The aim is to find the thickness of a hydrogen-capped film with (101) faces at which C (I4/mmm) has a minimum direct gap of 3.409 eV, to within 0.040 eV. Each run uses LDA in VASP 6.6.1. The accessible settings are limited to 4.3, 6.5, 8.6 and 10.8 Å.

A first calculation at 10.8 Å yields 3.051 eV. A value too low at the extreme setting leaves settings on one side only. Of these, 6.5 Å comes next. Its result is 3.401 eV. This is within the tolerance, and the search ends.